# The maximum gap near the Fermi level of point defects in crystals that contain chromium and the search for a wanted value

The question here is which of 11 point defects in crystals that contain chromium has a maximum gap near the Fermi level of 0.92 eV, within 0.07 eV. The maximum gap near the Fermi level is calculated with PBE in VASP 6.6.1, for one candidate at a time.

The distance to the site's neighbours of each candidate is already known from earlier calculations and is listed in the following table.

| candidate | crystal structure | defect | mean distance to neighbours (Å) |
|---|---|---|---|
| CrAl3O6 | R3 | Cd-doped, cell of 40 atoms | 2.23 |
| NaCrO2 | C2/m | Cd-doped, cell of 32 atoms | 2.41 |
| NaCrSe2 | R-3m | V-doped, cell of 28 atoms | 2.59 |
| Rb2KCrF6 | Fm-3m | Co-doped, cell of 40 atoms | 1.98 |
| CrF3 | R-3c | O-doped, cell of 32 atoms | 1.78 |
| CrAgSe2 | R3m | Cl-doped, cell of 28 atoms | 2.99 |
| CrSi2 | P6_422 | Sn-doped, cell of 27 atoms | 2.63 |
| Cr2CdS4 | spinel | Au-doped, cell of 28 atoms | 2.46 |
| LaCrO3 | R-3c | Ni-doped, cell of 30 atoms | 2.05 |
| Cr2SiO4 | Fddd | Ge-doped, cell of 28 atoms | 1.77 |
| CrInH2O4 | Pm | Hg-doped, cell of 32 atoms | 2.35 |

Earlier results for point defects in crystals that contain chromium show that those with a larger distance to the site's neighbours mostly have a smaller maximum gap near the Fermi level. This guides the choice among the candidates.

1. For the first candidate, Ge-doped Cr2SiO4, the maximum gap near the Fermi level is found to be 1.62 eV.
2. Being too high, this points towards a larger distance to the site's neighbours. The candidate Ni-doped LaCrO3, with a distance to the site's neighbours of 2.05 Å, gives 0.92 eV.

The value lies within the tolerance, so this is the crystal the search was meant to find.